## The biaxial strain in the (0001) plane at which Co3PdSi3Ge (R3) reaches a target mean nearest-neighbour distance

For Co3PdSi3Ge (R3), we search for the biaxial strain in the (0001) plane that gives a mean nearest-neighbour distance of 2.3298 Å, within 0.0005 Å, using PET-MAD-S 1.6 as implemented in UPET 0.3.1. We compute this quantity only at -1, 0, +1 and +2 %.

We start at 0 % and obtain 2.3255 Å. Because stretching a crystal usually moves its atoms apart and the present value is too low, we choose +2 % as the next setting. It gives 2.3312 Å. Since the results at 0 % and +2 % bracket the target, we choose +1 %, between them, and obtain 2.3300 Å. This run satisfies the tolerance and completes the search. By interpolation between the runs, the exact target of 2.3298 Å corresponds to about +0.96 %.